Using LAK in VASP, we calculate the band gap of 9 crystals of three elements one at a time until one reaches 3.03 eV, within 0.10 eV. Before these calculations, the crystal structures had been relaxed with PBEsol.

We start from the mean atomic mass of the candidates, which is known and listed here.

```
candidate  structure  mean atomic mass (u)
TiTaRu2       P4/mmm                   108
YPd4B         P6/mmm                    88
AlCuCl4         Cmmm                    39
MgZn2Se3        Imm2                    65
AlIn2Sb3        Imm2                   104
LiNbO3          Amm2                    30
Cd2TeS          P3m1                    96
Na4SiO4          P-1                    20
BaMn2As2      I4/mmm                    79
```

For crystals of three elements, earlier results indicate that the band gap is mostly smaller where the mean atomic mass is higher. This relation helps in choosing which candidate to try.

The first candidate is AlIn2Sb3, and its band gap comes out as 0.98 eV. Being below the target, this result leads us to MgZn2Se3, which has a lower mean atomic mass of 65 u. The calculation returns 2.79 eV. As the value is too low, the next candidate should have a lower mean atomic mass. For LiNbO3, with 30 u, the calculation gives 3.04 eV. The search thus ends with this crystal, which matches the target of 3.03 eV within the tolerance. In total it took three runs.